# The band gap of crystals of space group C2/m that contain oxygen and the choice of a candidate

One at a time, candidates from 13 crystals of space group C2/m that contain oxygen are calculated with HSE06@PBE in GPAW until one shows a band gap of 2.4 eV, within 0.2 eV. Relaxation of the crystal structures had been done with PBE+D3(BJ) before the present calculations. The search can draw on the mean atomic mass of each candidate, already known and given in the table below.

```
candidate  mean atomic mass (u)
HgSiO3                       55
P2TeO8                       29
MgCdH4O4                     20
SeO3                         32
ZnSnO3                       46
AgPH2O2                      29
Nb2O5                        38
CaMgH4O4                     13
CdSiO3                       38
Hg6Si2O7                     91
LiPH2O2                      12
ZrHfO4                       56
TeO3                         44
```

Previous results for crystals of space group C2/m that contain oxygen show mean atomic mass and band gap mostly moving in opposite directions, those with a higher mean atomic mass having a smaller band gap. This guides the selection.

For ZnSnO3, the first candidate, the calculated band gap is 3.2 eV.

To bring the value down, a crystal with a higher mean atomic mass is needed. HgSiO3, with 55 u, gives 2.3 eV.

The value matches 2.4 eV within the tolerance, so this is the crystal sought.